**Dependence of the density of SiC (P6_3mc) on the biaxial strain in the (11-20) plane**

This section determines the biaxial strain in the (11-20) plane that brings the density of SiC (P6_3mc) to 3.10 g/cm³, to within 0.01 g/cm³, using EDIP as implemented in LAMMPS. Calculations are available only at the settings -2.4, -1.2, 0, +1.2 and +2.4 %.

The initial run is made at 0 % and gives 3.21 g/cm³.

It is established that stretching a crystal usually lowers its density. Since the value so far is too high, the search moved to +2.4 %, where the calculation gave 3.10 g/cm³. That result is within the tolerance, and the search is complete after two runs.